On the share of Al replaced by Ga required for a prescribed volume per atom of ZrHf2Al (Pmm2)

This section determines the share of Al replaced by Ga at which the volume per atom of ZrHf2Al (Pmm2) equals 20.85 Å³ to within 0.02 Å³, using PET-OMat-S calculations in UPET. The available runs are restricted to 0, 25, 50, 75 and 100 %, and no intermediate settings can be computed.

At 100 %, the first calculation yields 20.80 Å³. The search began at an extreme of the available settings. The value obtained there was too low, which leaves only settings on one side. Of these, 75 % is taken next and gives 20.88 Å³. Between 75 % and 100 %, two neighbouring settings, the result passes through the target value of 20.85 Å³, yet neither setting gives a result within the tolerance. 75 % is the closer of the two, with 20.88 Å³. By linear interpolation, the target would be reached at about 84 %.